FeNi (P4/mmm): finding the biaxial strain in the (001) plane that gives the wanted volume per atom

I want to know at which biaxial strain in the (001) plane the volume per atom of FeNi (P4/mmm) reaches 10.321 Å³, within 0.010 Å³. I answer this with EAM calculations in LAMMPS. The available runs cover -2, -1, 0, +1 and +2 % and nothing in between.

Starting at −2 %, I obtain 10.204 Å³. With the value too low, I used what is known from physics: stretching a crystal usually gives it more volume. That pointed me to 0 %, and the run gave 10.319 Å³. This lies close enough to the target of 10.321 Å³, and I stopped after two runs.